Searching crystals that contain boron for a chosen minimum direct gap

Task: pick out, from 11 crystals that contain boron, one with a minimum direct gap of 1.90 eV (within 0.20 eV). The minimum direct gap comes from HSE06 runs in the unnamed code, one crystal per run. The calculations used structures already relaxed with a different method, PBEsol.

For each candidate we already have the mean atomic mass:

| candidate | structure | mean atomic mass (u) |
|---|---|---|
| Al2BN3 | P3m1 | 18 |
| InBN2 | R3m | 38 |
| Y3ScIn4B4N12 | P3m1 | 41 |
| ScGa2B3N6 | Cm | 25 |
| AlBAs2 | Cm | 47 |
| In3BN4 | Pm | 51 |
| B4Sb3As | Amm2 | 60 |
| B2PN | P3m1 | 17 |
| Al2InBN4 | P-42m | 29 |
| B2SbN3 | C2/m | 31 |
| Al2BN3 | P6_3mc | 18 |

Earlier results for crystals that contain boron show a pattern. Those with a higher mean atomic mass mostly have a smaller minimum direct gap. This guides our choice.

Y3ScIn4B4N12 comes first. Its minimum direct gap is 1.22 eV. The result is below the target. We move to InBN2, with a lower mean atomic mass of 38 u. Its result is 1.91 eV. The search ends here. This crystal is the one.